### Tuning the volume per atom of Sc3Zn2Ga3CdO12 (Cm) by strain along [010] under uniaxial stress

For Sc3Zn2Ga3CdO12 (Cm), the strain along [010] under uniaxial stress is sought at which the volume per atom equals 11.503 Å³ to within 0.006 Å³. The runs use PBEsol in VASP. Calculations can be done at -3, -2, -1 and 0 % and at no other setting.

The first value, obtained at 0 %, is 11.577 Å³. It is known that stretching a crystal usually gives it more volume. With the current value too high, the search continues at -2 %, which yields 11.499 Å³. The result lies close enough to 11.503 Å³, so the search stops after two runs. To reach exactly 11.503 Å³, the setting would need to be about -1.90 %, as interpolation between runs shows.